Among 13 crystals of space group R3m, which one has a density of 5.93 g/cm³, within 0.10 g/cm³? r2SCAN calculations in VASP 6.6.1 are run for one candidate at a time.

Known mean atomic mass for each candidate:

```
candidate   mean atomic mass (u)
CdSnAsP                       84
MgGeSb2                       85
Al2CuAg                       56
ZnGeAs2                       72
HgCdSe2                      118
GePb3Te4                     151
Mg2Zn2CdO5                    37
ScInN2                        47
WMoC                          97
InCuTe2                      108
K4HgAsP                       66
Al4SbAs2P                     51
In2SbN                        91
```

For crystals of space group R3m, mean atomic mass and density mostly rise together: a higher mean atomic mass, a higher density. This guides which candidate comes next. Run 1 is MgGeSb2. Its density comes out as 4.42 g/cm³. Too low. Next is a crystal with a higher mean atomic mass, InCuTe2 at 108 u. Result: 5.95 g/cm³. This is the crystal searched for. The search ends.